At which strain along [11-20] under uniaxial stress does the volume per atom of InSb (wurtzite) reach 36.53 Å³, within 0.03 Å³? This is determined here through PBE calculations in VASP. Only the settings 0, +1.2, +2.4 and +3.6 % are accessible to the calculations.

The first run, at +1.2 %, gives 36.73 Å³. At this stage the result is too high. It is known that stretching a crystal usually gives it more volume. The search therefore moves to 0 %, where the value is 36.53 Å³. The target is thereby reached within the tolerance, which ends the search after a total of two runs.